**Screening of crystals that contain nitrogen for a given elastic constant C44**

Among 9 crystals that contain nitrogen, we seek one with an elastic constant C44 of 42.67 GPa within 5.00 GPa. The calculations use PET-MAD-S 1.6 as implemented in UPET, one candidate at a time.

For each candidate, the formation energy is known from previous calculations. These values are shown below.

| candidate | structure | formation energy (eV/atom) |
|---|---|---|
| Ga5As2P2N | R3m | -0.33 |
| Zr2HfN3 | P-3m1 | -1.96 |
| BN | wurtzite | -1.34 |
| Al2Ga3InP3N3 | P31m | -0.54 |
| YNbSeN2 | P-6m2 | -1.55 |
| TaRuN2 | P3m1 | -0.41 |
| Ti3TaAl2N2 | P3m1 | -1.18 |
| Al2Ga3InN6 | P31m | -0.90 |
| AlGa4BN6 | P3m1 | -0.75 |

The choice of candidates follows a trend in earlier results for crystals that contain nitrogen. There, a higher formation energy mostly comes with a lower elastic constant C44. The first candidate is YNbSeN2. Its elastic constant C44 comes out as 51.71 GPa. This exceeds the target. The next candidate has a higher formation energy. We choose BN, with -1.34 eV/atom, which yields 316.31 GPa. BN departs from the expected trend. Its result lies further from the target. Other factors besides the formation energy must matter. Since the value is above the target, we try Ga5As2P2N, with a higher formation energy of -0.33 eV/atom. This gives 44.91 GPa. The target, 42.67 GPa, is thus met by this crystal. In total the search took three runs.